We want the biaxial strain in the (0001) plane that brings the in-plane stress of Al3In2P5 (R3m) to 2.60 GPa. A deviation of up to 0.30 GPa is accepted. The runs use GFN1-xTB, in tblite. Only a fixed set of settings is allowed: -2, -1, +1 and +2 %.

To begin, we take −2 %. This yields −2.77 GPa. The current value is too low. It is known that more stretching needs more tensile stress. This points towards +1 %, which gives 1.26 GPa. A linear estimate from the last two points puts the target near +2.0 %. We run at +2 %, the closest setting on offer, and get 2.44 GPa. The result falls within the tolerance. No further runs are needed.